Screening crystals of space group P2 for a target density

Goal: a density of 7.39 g/cm³, within 0.10 g/cm³, among 11 crystals of space group P2. Candidates are run singly with PBEsol in VASP. Candidates and their mean atomic mass, known beforehand:

```
candidate  mean atomic mass (u)
YScNb2O8                     37
HfTi2VO8                     38
HfTiMoSi6                    55
YScTa2O8                     52
MgCuW2O8                     49
ScTa2AlO8                    47
YTaNbAlO8                    43
ZrWSi4                       65
ZnHgTeSe                    118
HfTaNbSi6                    69
YScTaNbO8                    45
```

Earlier results for crystals of space group P2 show that those with a higher mean atomic mass mostly have a higher density. This guides the choice of the next candidate.

HfTi2VO8 is calculated first and gives 5.32 g/cm³.

To raise the value, HfTaNbSi6 (mean atomic mass 69 u, so higher) is tried: 7.75 g/cm³.

Linear estimate: mean atomic mass near 64 u. The nearest remaining candidate, ZrWSi4 at 65 u, gives 7.32 g/cm³.

The result lies within the tolerance, so the search stops at this crystal.